## The bulk modulus of crystals of three elements and the search for a match

We want a crystal with a bulk modulus of 262 GPa, to within 7 GPa, from a list of 15 crystals of three elements. The calculations, with PET-OMAD-S in UPET, go one candidate at a time.

Previous calculations have established the mean nearest-neighbour distance of every candidate. These values are collected in the following table.

| candidate | mean nearest-neighbour distance (Å) |
|---|---|
| ScNbSi2 (Pmn2_1) | 2.53 |
| HfSiC2 (P6_3mc) | 1.95 |
| MgZn3O4 (Pm-3m) | 2.13 |
| LaHfPt2 (Amm2) | 2.83 |
| HfAlCu2 (Heusler) | 2.66 |
| V2Ru3Ge2 (R3m) | 2.47 |
| AlIn2P3 (Imm2) | 2.42 |
| GaCu6Sn (Pmm2) | 2.56 |
| GaInPt (half-Heusler) | 2.67 |
| ZnCdO2 (R3m) | 2.01 |
| LaY3Al8 (P-4m2) | 2.91 |
| Hf3WO8 (P-4m2) | 2.07 |
| LiScAl6 (Fm-3m) | 2.86 |
| ZrTaN2 (P-3m1) | 2.23 |
| PtWSi (Pnma) | 2.39 |

Earlier results for crystals of three elements show that those with a larger mean nearest-neighbour distance mostly have a lower bulk modulus. This trend guides the choice among the candidates.

First in line is PtWSi, with a result of 249 GPa. This is too low, so the next candidate should have a smaller mean nearest-neighbour distance: ZrTaN2, with 2.23 Å. It gives 267 GPa. This result is within the tolerance, and so this crystal is the answer to the search.